Calculations with LDA in VASP 6.6.1 are used to find the thickness of a film with (11-20) faces at which the density of states near the Fermi level of TaNbN2 (P-6m2) equals 0.536 states/eV per atom to within 0.007 states/eV per atom. Calculations are restricted to the settings 4.4, 5.8, 7.3 and 8.8 Å.

Starting at 7.3 Å, the result is 0.516 states/eV per atom. The value falls short of the target. To establish which way to go, a run at 4.4 Å follows. It gives 0.932 states/eV per atom. The target is between the runs at 4.4 Å and 7.3 Å, so 5.8 Å follows and returns 0.534 states/eV per atom. That meets the target of 0.536 states/eV per atom within the set tolerance, so no further runs are needed.